**Searching crystals that contain gallium for a chosen minimum direct gap**

Calculations with r2SCAN in the unnamed code search 13 crystals that contain gallium for a minimum direct gap of 1.07 eV, within 0.06 eV, one candidate at a time.

Earlier calculations give the volume per atom of each candidate, as the table below lists.

<table>
<tr><th>candidate</th><th>structure</th><th>volume per atom (Å³)</th></tr>
<tr><td>ScAlGa6N8</td><td>C2/m</td><td>9.53</td></tr>
<tr><td>AlGaCu2Te4</td><td>I-4</td><td>27.37</td></tr>
<tr><td>GaAg2BS4</td><td>I-4</td><td>18.78</td></tr>
<tr><td>Al2GaB3As6</td><td>P3m1</td><td>18.16</td></tr>
<tr><td>Al5GaAs3P3</td><td>P3m1</td><td>21.65</td></tr>
<tr><td>Al2GaInSbAs3</td><td>P1</td><td>25.73</td></tr>
<tr><td>Al2Ga2InN5</td><td>Imm2</td><td>11.73</td></tr>
<tr><td>Y2ScGaN4</td><td>R-3m</td><td>12.48</td></tr>
<tr><td>Al7GaAs8</td><td>P-4m2</td><td>22.87</td></tr>
<tr><td>LuAlGa2O6</td><td>Cm</td><td>11.77</td></tr>
<tr><td>Ga3AlN4</td><td>R-3m</td><td>9.09</td></tr>
<tr><td>Al2GaSb3</td><td>P3m1</td><td>29.27</td></tr>
<tr><td>GaInS3</td><td>R32</td><td>20.21</td></tr>
</table>

The choice follows a trend from earlier results for crystals that contain gallium: those with a larger volume per atom mostly have a smaller minimum direct gap. The first candidate is LuAlGa2O6, and its minimum direct gap is 3.14 eV. Too high, so we pick a crystal with a larger volume per atom. The choice is Al2GaSb3, at 29.27 Å³, which gives 0.88 eV. A linear estimate calls for a volume per atom of about 27.80 Å³. The nearest candidate still untried is AlGaCu2Te4, at 27.37 Å³, and its result is 1.06 eV. With this result, the search has found the crystal it looks for.